# Search over thickness of a film with (100) faces for a target ionisation energy in BSbO4 (I-4)

The thickness of a film with (100) faces is sought at which BSbO4 (I-4) has an ionisation energy of 6.342 eV (tolerance 0.010 eV). Runs are done with PBEsol in VASP. The search is confined to 4.8, 7.2, 9.6 and 12 Å, since runs are possible at these settings only.

At 9.6 Å, the first calculation yields 6.600 eV.

Since the value is too high and one run does not show the trend, the next run is at 12 Å. Result: 6.602 eV.

The value moved away from the target, so 7.2 Å, on the opposite side, is run next. Result: 6.530 eV.

The value moved toward the target without reaching it. A run further on, at 4.8 Å, yields 6.336 eV.

The search ends here, since the result is close enough to the target. Total: four runs.

The following table records each of the runs above in the sequence in which they were made.

| thickness (Å) | ionisation energy (eV) |
|---|---|
| 9.6 | 6.600 |
| 12 | 6.602 |
| 7.2 | 6.530 |
| 4.8 | 6.336 |